The target is a volume per atom of 10.49 Å³ ± 0.40 Å³ for TiO2 (rutile). The share of O replaced by S is varied and each setting is evaluated with PBEsol in SIESTA. Calculations are available only at the following settings: 0, 25, 50, 75 and 100 %.

At 75 %, the initial calculation yields 16.25 Å³.

Too high. To determine the trend, a second run is made at 100 %, yielding 19.05 Å³.

Taking the last two results as linear gives about 24 % for the target. The nearest available setting is 25 %, with 12.12 Å³.

From a straight line through the last two runs, the target lies at about 7 %. The run at 0 %, the closest available setting, gives 10.37 Å³.

This lies within the tolerance, and the search ends.